The in-plane stress of SrRu2O6 (P-31m) was to be brought to 0.8 GPa, within 0.2 GPa, by choice of the biaxial strain in the (10-10) plane. The runs used r2SCAN in VASP. Only the settings -1.6, -0.8, +0.8 and +1.6 % were available for the runs.

The run at +1.6 % came first and gave 1.9 GPa. So far the value had been too high. It is known that more stretching needs more tensile stress. On that basis +0.8 % was chosen next, and it gave 0.9 GPa. The value lay within the tolerance, which ended the search.